Which of 9 crystals that contain cadmium has a shear modulus of 64.74 GPa, within 1.00 GPa? Shear modulus is calculated one candidate at a time with MACE-MPA-0+D3(BJ) in MACE.

Earlier calculations give the volume per atom of each candidate:

\begin{tabular}{lrr}
\hline
candidate & structure & volume per atom (Å³) \\
\hline
Zn2Cd2Te3Se & R3m & 30.3 \\
ZnCdHgTe3 & Cm & 32.8 \\
MgAlGa3CdO8 & R3m & 10.9 \\
Zn2Cd2TeSe2S & P3m1 & 26.3 \\
CdS & zinc blende & 25.3 \\
CdSn5O6 & Cm & 18.0 \\
MgIn4CdO8 & F-43m & 13.6 \\
CdBi2O6 & Pmn2\_1 & 14.6 \\
In3TlCdAs4Se & R3m & 29.1 \\
\hline
\end{tabular}

In earlier results for crystals that contain cadmium, the shear modulus is mostly lower when the volume per atom is larger. This is used to pick candidates.

The first candidate, CdS, gives 12.13 GPa. That is too low, so the next candidate has a smaller volume per atom: MgAlGa3CdO8, with 10.9 Å³. It gives 65.30 GPa. This crystal meets the target of 64.74 GPa within tolerance. Search ends.